### Locating the strain along [110] under uniaxial stress at which CdF2 (fluorite) reaches a target minimum direct gap

Target: a minimum direct gap of 3.288 eV for CdF2 (fluorite), within 0.005 eV. Variable: strain along [110] under uniaxial stress. Method: PBEsol in VASP 6.6.1. The available settings are limited to -4.5, -3, -1.5 and 0 %.

Starting at 0 %, the calculation gives 3.384 eV. Run one sat at the edge of the available settings and came out too high. With one side left to search, -1.5 % is next. Result: 3.351 eV.

From a straight line through the two latest results, the target is expected near -4.4 %. At -4.5 %, the nearest setting available, the result is 3.286 eV. This meets the target of 3.288 eV within tolerance, so no further runs are needed.